The share of Se replaced by Te that brings the band gap of Zn5Se2S3 (C2) to 1.60 eV ± 0.01 eV is sought, using PBEsol in the unnamed plane-wave code. Calculations can be set up at 0, 25, 50, 75 and 100 % and at no other settings.

A first calculation at 50 % yields 1.58 eV. This is too low, and one run does not show which direction raises it. A second run at 75 % gives 1.49 eV. The step moved away from the target, so 25 % is tried instead: 1.60 eV. The result lies within the tolerance, and no further runs are needed.